Exercise: at which biaxial strain in the (001) plane does the density of HfSnO4 (Cmmm) reach 8.14 g/cm³, within 0.02 g/cm³? We answer this with calculations using PET-OMAD-S in UPET. Calculations are available only at 0, +1, +2 and +3 %.

The first setting is +2 %. The value there is 7.91 g/cm³. We have a value that is too low. It is known that stretching a crystal usually lowers its density. This points to 0 % as the next setting. That run gives 8.13 g/cm³. The target of 8.14 g/cm³ is reached within the tolerance. The search ends after two runs.